Search over share of Mg replaced by Cd for a set lattice parameter c in MgZnO2 (R-3m)

Calculations with PBEsol, run in VASP 6.6.1, are used to find the share of Mg replaced by Cd at which MgZnO2 (R-3m) has a lattice parameter c of 15.163 Å to within 0.060 Å. The choice of setting is confined to 0, 25, 50, 75 and 100 %.

A first run at 100 % yields 15.730 Å. Too high at the first, end-of-range setting. That leaves settings on one side only. The next, 75 %, gives 15.434 Å.

By a linear estimate the target lies at about 52 %. The nearest setting is 50 %, and it returns 15.150 Å. This is within the tolerance, so the search ends.